The aim here is to find, among 12 point defects in crystals that contain sulfur, one with a change in volume per atom of −0.77 % to within 0.10 %. Each candidate gets its own PBE+D3(BJ) calculation in the unnamed plane-wave code, one after the other. We already have the distance to the site's neighbours for all candidates from earlier work, as follows.

```
candidate    crystal structure                      defect  mean distance to neighbours (Å)
ZrHfSe2S2                 P3m1  Cl-doped, cell of 24 atoms                             2.66
Zr3Se4S2                 P-3m1   P-doped, cell of 36 atoms                             2.55
HfS2                 CdI2 type  In-doped, cell of 27 atoms                             2.63
In4Se3S                   P3m1  As-doped, cell of 32 atoms                             2.60
VMoS4                    P-3m1                    12.5% Br                             2.66
TaNb3Se4S4                P3m1   V-doped, cell of 36 atoms                             2.51
Mo4Te3Se2S3                 Cm   I-doped, cell of 24 atoms                             2.77
InSbTe2S                   R3m  Bi-doped, cell of 35 atoms                             3.12
NbSn2Se2S4                P3m1  Bi-doped, cell of 36 atoms                             3.05
NbWTeS3                   P3m1  Se-doped, cell of 24 atoms                             2.55
NbMoS4                   P-6m2  Ta-doped, cell of 24 atoms                             2.45
TaMo3S8                  P-6m2                     12.5% N                             2.04
```

Earlier results for point defects in crystals that contain sulfur show that those with a larger distance to the site's neighbours mostly have a larger change in volume per atom. We use this to guide the choice.

We began with TaMo3S8 with 12.5% N, whose change in volume per atom comes out at −4.26 %. The value is too low, so we went for In-doped HfS2, which has a larger distance to the site's neighbours of 2.63 Å. It gives −0.50 %. A straight line through the last two results puts the target at a distance to the site's neighbours of about 2.59 Å. Of the candidates left, As-doped In4Se3S comes closest, with 2.60 Å, and it gives −0.71 %. The search ends with As-doped In4Se3S, whose result of −0.71 % meets the target. In all, it needed three runs.